Solving for the biaxial strain in the (001) plane at which Al3SbAs2 (I-4m2) reaches a target density

Task: find the biaxial strain in the (001) plane that brings the density of Al3SbAs2 (I-4m2) to 3.89 g/cm³. The result may deviate by 0.01 g/cm³. We compute with PET-OMAD-S in UPET. We can run the calculation at -2, -1, 0, +1 and +2 %, and at no other setting.

A run at -2 % comes first. It returns 4.01 g/cm³.

The value so far is too high. We know that stretching a crystal usually lowers its density. The next setting is therefore -1 %. It gives 3.96 g/cm³.

The linear estimate from the last two runs is about +0.4 %. We run the nearest setting, 0 %. The result is 3.92 g/cm³.

From the last two runs, a straight line gives about +0.7 %. We take +1 %, the nearest setting. It returns 3.89 g/cm³.

This is close enough. The search is complete after four runs.

The runs are summarized in the following table. They appear in the order in which they were carried out.

| strain (%) | density (g/cm³) |
|---|---|
| -2 | 4.01 |
| -1 | 3.96 |
| 0 | 3.92 |
| 1 | 3.89 |